We used Quantum ESPRESSO with PBEsol to work out which pressure gave La2SO2 (P-3m1) a lattice parameter c of 6.7094 Å, allowing 0.0080 Å either way. Only the settings 0, 2, 4, 6 and 8 GPa are admissible for the calculations.

We started at 0 GPa and got 6.8762 Å. Since pressure usually shortens the lattice parameters, and our value was too high, we went to 4 GPa next. It came out at 6.7866 Å.

Joining the last two results with a straight line pointed to about 7.4 GPa for the target. The run at 8 GPa, the nearest available setting, gave 6.7064 Å. This result was close enough to the target of 6.7094 Å, and the search ended after three runs.

All of the runs from above are collected in the table below, first to last.

```
pressure (GPa)	c (Å)
0	6.8762
4	6.7866
8	6.7064
```